The runs below search for the strain along [010] under uniaxial stress that gives GaGeSnSb3Te8 (Pm) a transverse strain of -0.83 %, allowing 0.08 % either way. They were done with LDA in CP2K. The settings covered by the runs are -2.4, -1.2, +1.2 and +2.4 %. No other settings can be checked with this data.

Starting at +1.2 %, the calculation gives -0.38 %. At this point the value is too high. The search continues on the side given by the fact that a crystal that is stretched in one direction usually shrinks across it, which leads to +2.4 % and a result of -0.81 %. The result is within the tolerance, so the search stops here.